The target was an ionisation energy of 7.19 eV, within 0.10 eV. The candidates were 14 films with (110) faces. I calculated one at a time, with PBE in Quantum ESPRESSO. Below is what earlier calculations give for the band gap of each candidate.

| candidate | crystal structure | film | band gap (eV) |
|---|---|---|---|
| MgZnTe2(110) | Pmc2_1 | 3.9 Å | 2.453 |
| Sn4PbTe5(110) | I4/mmm | 12.9 Å | 0.590 |
| Ga2O3(110) | C2/m | 6.0 Å | 2.284 |
| LaSO(110) | Cmce | 8.1 Å | 1.936 |
| AlP(110) | zinc blende | 9.7 Å | 1.043 |
| AlAs(110) | zinc blende | 10.1 Å | 0.811 |
| Cs2PtBr4Cl2(110) | – | 8 Å, Cl at the surface | 1.757 |
| CuCl(110) | zinc blende | 7.7 Å | 1.724 |
| TiSiO4(110) | I4_1md | 8.8 Å | 2.317 |
| AgCl(110) | rock salt | 11.9 Å | 1.079 |
| PbS(110) | rock salt | 8.5 Å | 1.391 |
| PbTe(110) | rock salt | 18.6 Å | 0.810 |
| TaAlO4(110) | C2/m | 7.2 Å | 4.044 |
| In3SbAs2(110) | – | 13 Å, Sb at the surface | 0.255 |

The choice follows a trend seen for films with (110) faces: where the band gap is larger, the ionisation energy is mostly higher too. The first candidate was Sn4PbTe5(110). Its ionisation energy came out at 4.17 eV. Too low. Next was MgZnTe2(110), with a larger band gap of 2.453 eV. The result was 5.62 eV. That is too low, so I picked a crystal with a larger band gap: TaAlO4(110), at 4.044 eV. It gave 7.21 eV. This one fits, so I stopped here.